Here we search for the biaxial strain in the (0001) plane that gives CdHgSeS (R3m) a volume per atom of 28.1 Å³, within 0.1 Å³. Each run is a calculation with revPBE in SIESTA. We can only run the calculations at the following settings: -3, -2, -1 and 0 %. Values in between are not available.

For a start, we try 0 %, which gives 28.4 Å³. The current result is too high. We can use what we know, namely that stretching a crystal usually gives it more volume, to pick -1 % as the next setting. It gives 28.1 Å³. That is close enough to the target of 28.1 Å³, so the search stops here after two runs.